Using VASP and PBEsol, we sought the strain along [111] under uniaxial stress at which the mean nearest-neighbour distance of AlFe3 (Fm-3m) comes to 2.361 Å, with a tolerance of 0.005 Å. We can run at -3.6, -2.4, -1.2 and 0 % and at no other setting.

At 0 %, the starting value is 2.452 Å. Because stretching a crystal usually moves its atoms apart, a result that is too high points to -2.4 %. That run gives 2.390 Å.

A linear estimate from the last two runs puts the target at about -3.5 %, so we run the closest setting, -3.6 %, and get 2.360 Å. That is within tolerance, so no further run is needed. The search took three runs.